Finding the strain along [100] under uniaxial stress that gives MnCoPt6 (P4mm) a target density

Goal of this workflow: a density of 18.590 g/cm³ (within 0.004 g/cm³) for MnCoPt6 (P4mm), reached by adjusting the strain along [100] under uniaxial stress. Each run is a PBEsol calculation in the unnamed plane-wave code. The settings available for a run are 0, +0.5, +1 and +1.5 %, and nothing in between.

Running at +1.5 % first, we obtain 18.559 g/cm³. We know that stretching a crystal usually lowers its density. With the current value too low, the workflow steps to +0.5 % and obtains 18.617 g/cm³. A straight line through the last two runs reaches the target at about +0.97 %. The nearest available setting is +1 %, which gives 18.589 g/cm³. That is close enough to 18.590 g/cm³, and the search ends after three runs.